At what strain along [100] under uniaxial stress does Al2CoNi (P2_1) reach a mean nearest-neighbour distance of 2.4008 Å, to within 0.0006 Å? Calculations with PET-OMat-S in UPET can settle this. Only the following settings are available for the runs: -3, -2, -1 and 0 %.

A first calculation at −2 % comes out at 2.3939 Å. At this point the result is too low. The physics helps here: stretching a crystal usually moves its atoms apart. So 0 % is the sensible next step, and it returns 2.4023 Å. The target now lies between the results at −2 % and 0 %, so the next run is at −1 %, in between. It gives 2.3991 Å. So the search finishes without a setting that works. The target 2.4008 Å lies between the values for the adjacent settings −1 % and 0 %, and neither is within tolerance. 0 % is the nearer of the two at 2.4023 Å. Drawing a straight line between them gives an estimate of about −0.5 %.